The question is which of 12 crystals that contain hydrogen has a Young's modulus of 57.3 GPa, within 3.0 GPa. The Young's modulus is calculated with r2SCAN in GPAW, for one candidate at a time.

Earlier calculations give the formation energy for every candidate. They are listed below.

| candidate | structure | formation energy (eV/atom) |
|---|---|---|
| BaGaGeH | P3m1 | -0.592 |
| RbTlH2 | P4/mmm | 0.166 |
| Al3GaH12 | R-3m | 0.032 |
| Na3LiH4 | Pm-3m | -0.292 |
| SrAlGeH | P3m1 | -0.606 |
| NaLiPtH4 | I-4m2 | -0.441 |
| Li2PdH4 | I4/mmm | -0.347 |
| TiH2 | I4/mmm | -0.544 |
| KMgBiH6 | P3m1 | 0.089 |
| LiH | rock salt | -0.458 |
| NiH | rock salt | -0.002 |
| SrScGeH | P-6m2 | -0.680 |

Earlier results for crystals that contain hydrogen show that those with a higher formation energy mostly have a lower Young's modulus. This guides the choice.

LiH is the first candidate. Its Young's modulus is 91.4 GPa. The result is too high. The next candidate is Na3LiH4, with a higher formation energy of -0.292 eV/atom. It gives 56.9 GPa. That matches the target. No further crystal needs to be checked.